# Which biaxial strain in the (001) plane gives Si2GeSn (Pmm2) the maximum zone-centre phonon frequency without LO shift I want

At which biaxial strain in the (001) plane does the maximum zone-centre phonon frequency without LO shift of Si2GeSn (Pmm2) reach 411.84 cm⁻¹, within 2.00 cm⁻¹? I answered this with PET-OMAD-S calculations in UPET 0.3.1. The only settings available for runs are 0, +1.5, +3 and +4.5 %.

First run: 0 %, result 448.08 cm⁻¹.
Since the starting setting was already an extreme one and the result was too high, I could only move in one direction. The next run, with +1.5 %, gives 437.21 cm⁻¹.
From a linear estimate over the last two runs, the target should be near +5.0 %. The nearest setting I can use is +4.5 %: 413.18 cm⁻¹.
This lies within the tolerance, which ends the search after three runs.

The table below lists every run from this page in the order they were done.

| strain (%) | max. phonon at Γ, no LO shift (cm⁻¹) |
|---|---|
| 0 | 448.08 |
| 1.5 | 437.21 |
| 4.5 | 413.18 |